The task is to find the strain along [110] under uniaxial stress at which AlSb (zinc blende) has a volume per atom of 29.22 Å³. A deviation of 0.02 Å³ is allowed. Each run uses PBEsol in VASP. The calculations can be done only at -2.4, -1.6, -0.8 and 0 %.

A first run at 0 % gives 29.34 Å³. So far the result is too high. Since stretching a crystal usually gives it more volume, we move to -0.8 %. The result is 29.22 Å³. This value is close enough to the target. No further runs are needed.